The aim is to find, among 13 crystals that contain arsenic, one with a mean nearest-neighbour distance of 2.473 Å, within 0.020 Å. Candidates are calculated one by one with GFN1-xTB in tblite.

The mean atomic mass of each candidate is already known and is listed below.

| candidate | structure | mean atomic mass (u) |
|---|---|---|
| B5As2N3 | Imm2 | 24.59 |
| Al2GaAs3 | Cmc2_1 | 58.08 |
| Al2Ga3As4N | R3m | 57.68 |
| Al5GaAs5P | Cm | 50.85 |
| AlGa2As3 | C222_1 | 65.20 |
| Ga4SbAsP2 | I-42m | 67.19 |
| GaInAs2 | Pmm2 | 83.60 |
| Al4Ga2As3P2N | Cm | 45.67 |
| In5AsP4 | R3m | 77.29 |
| AlB4AsP4 | Imm2 | 26.90 |
| B7As2P3N2 | Imm2 | 24.75 |
| AlGa3InAs5 | R3m | 72.56 |
| Ga5BAs6 | P3m1 | 67.41 |

For crystals that contain arsenic, previous results link a higher mean atomic mass to a larger mean nearest-neighbour distance in most cases, which informs the next choice.

Run 1 is In5AsP4. Its mean nearest-neighbour distance is 2.586 Å. Since the value is above the target, a candidate with a lower mean atomic mass follows: Ga5BAs6, at 67.41 u. Result: 2.382 Å. The straight line through the last two results reaches the target at a mean atomic mass of about 71.82 u, and AlGa3InAs5 (72.56 u) is closest among those left. It gives 2.461 Å. This is the crystal that was looked for, after three runs.